# Screening crystals that contain antimony for a target bulk modulus

Among 14 crystals that contain antimony, we look for one whose bulk modulus lies within 5.0 GPa of 32.7 GPa. The calculations use SevenNet at the SevenNet-0 level, one candidate at a time.

Each candidate's mean nearest-neighbour distance has already been calculated. The values are summarised in the table below.

\begin{tabular}{lr}
\hline
candidate & mean nearest-neighbour distance (Å) \\
\hline
Sn2Sb2O7 (Fd-3m) & 2.15 \\
Cu5HgSbO6 (P-31c) & 1.98 \\
AlGa5Sb5P (Cm) & 2.59 \\
W3Sb7 (Im-3m) & 2.82 \\
KSbO2 (R-3m) & 2.48 \\
Sn4Bi3SbO14 (R-3m) & 2.15 \\
Nb6AlSb (F4\_132) & 2.71 \\
Nb2MnCoSb2 (R3m) & 2.57 \\
PbSbAsO6 (P312) & 1.98 \\
Na2LiSbO4 (P-6m2) & 2.09 \\
InNi2Sb (P-6m2) & 2.54 \\
Na2MnZnSb2 (P-4m2) & 2.95 \\
In3SbAsP (P3m1) & 2.65 \\
Al2In2SbAs3 (R3m) & 2.57 \\
\hline
\end{tabular}

The search draws on a trend seen in earlier results for crystals that contain antimony, where a larger mean nearest-neighbour distance mostly comes with a lower bulk modulus.

For the first candidate, Nb2MnCoSb2, the result is 151.8 GPa.

Since the value is too high, W3Sb7 is tried next because of its larger mean nearest-neighbour distance of 2.82 Å. Its result is 121.5 GPa.

Too high. The next choice is Na2MnZnSb2, whose mean nearest-neighbour distance of 2.95 Å is larger, and it yields 23.5 GPa.

After three runs, the workflow stops without finding a suitable crystal. The rule that guided the search, taken together with the values obtained, places the required mean nearest-neighbour distance between 2.82 Å and 2.95 Å. No untried candidate lies within that interval. The nearest value came from Na2MnZnSb2, with 23.5 GPa.